Searching crystals of three elements for a given maximum zone-centre phonon frequency without LO shift

We want to find, among 13 crystals of three elements, a crystal with a maximum zone-centre phonon frequency without LO shift of 789 cm⁻¹, allowing 30 cm⁻¹ either way. The maximum zone-centre phonon frequency without LO shift is calculated one candidate after another with MACE-MPA-0+D3(BJ) in MACE. For each candidate we already know the mean atomic mass, as shown in the following table.

| candidate | structure | mean atomic mass (u) |
|---|---|---|
| La4Te3N2 | Pnnm | 107.4 |
| TiSiO4 | Pmmm | 23.3 |
| LiNO2 | Imm2 | 13.2 |
| ZrSiS | P4/nmm | 50.5 |
| SbAsP2 | P1 | 64.7 |
| Y3Sc4N7 | R-3m | 38.9 |
| LaLuSe3 | Pnma | 110.2 |
| BiSb3Se6 | Cm | 104.8 |
| BiSbI6 | R3 | 136.5 |
| LuGaO3 | P6_3/mmc | 58.5 |
| Ti3VO8 | Cm | 26.9 |
| GePbAs2 | Cm | 107.4 |
| HfGeO4 | Pmn2_1 | 52.5 |

Earlier results for crystals of three elements show that mean atomic mass and maximum zone-centre phonon frequency without LO shift mostly move in opposite directions, so that a higher mean atomic mass tends to go with a smaller value of maximum zone-centre phonon frequency without LO shift. We use this to guide the choice among the candidates.

Beginning with GePbAs2, we find 244 cm⁻¹.

Since the result is too low, we choose ZrSiS, whose mean atomic mass of 50.5 u is lower. The calculation gives 351 cm⁻¹.

The value lies below the target, so the next candidate should have a lower mean atomic mass. We take LiNO2, with 13.2 u, and obtain 1311 cm⁻¹.

A straight line through the last two results puts the target at a mean atomic mass of about 33.5 u. Of the candidates left, Y3Sc4N7 comes nearest with 38.9 u, and it gives 626 cm⁻¹.

From a linear estimate through the last two results, the target should lie at a mean atomic mass near 32.8 u. Of the candidates still open, Ti3VO8 at 26.9 u is nearest. It gives 810 cm⁻¹.

This crystal is therefore the one we were looking for.